Calculations at the PBEsol level in Quantum ESPRESSO are used here to find at which biaxial strain in the (0001) plane the mean nearest-neighbour distance of ZnTe (wurtzite) equals 2.6398 Å, within 0.0010 Å. We can run the calculations at -1.2, 0, +1.2 and +2.4 %, and at no other settings.

The first run, at 0 %, gives 2.6264 Å. At present the value is too low. Physics tells us that stretching a crystal usually moves its atoms apart, so +1.2 % comes next. Its result is 2.6363 Å. That step went the right way but not far enough, so the next run is at +2.4 %. It gives 2.6398 Å. With this result inside the tolerance, no further runs are needed.

The table below lists every run described above, in the order in which it was made.

| strain (%) | mean nearest-neighbour distance (Å) |
|---|---|
| 0 | 2.6264 |
| 1.2 | 2.6363 |
| 2.4 | 2.6398 |